Al4GaP5 (I-4): finding the thickness of a film with (100) faces that gives a chosen minimum direct gap

Goal: find the thickness of a film with (100) faces at which Al4GaP5 (I-4) has a minimum direct gap of 1.107 eV (±0.020 eV). All runs used PBE in GPAW 26.7.0 with local orbitals. All structures had been relaxed with PBEsol before these runs. Runs are only available at 4.3, 8.6, 13 and 17.3 Å.

A first run at 17.3 Å gives 1.201 eV. The value from the first run, at the edge of the available settings, is too high. That leaves one direction only, and 8.6 Å gives 0.977 eV. 8.6 Å and 17.3 Å bracket the target, so 13 Å is next. It gives 1.103 eV. This is within the tolerance, and the search is done.

For reference, here are all the runs in the order they were made.

```
thickness (Å)  minimum direct gap (eV)
17.3                             1.201
8.6                              0.977
13                               1.103
```